At which thickness of a film with (10-10) faces does the band gap of ZnSe (wurtzite) reach 2.89 eV, to within 0.03 eV? Calculations with HSEsol in VASP answer the question. These calculations start from structures that had already been relaxed with PBEsol. The available runs cover 3.4, 6.9, 10.3 and 13.8 Å and nothing in between.

The first run, at 13.8 Å, gives 2.68 eV.

With the first run at an extreme setting already falling short, the search can move in one direction only. It continues with 10.3 Å and obtains 2.76 eV.

The value moved toward the target without reaching it. Going further on, to 6.9 Å, gives 2.88 eV.

This lies close enough to the target to end the search.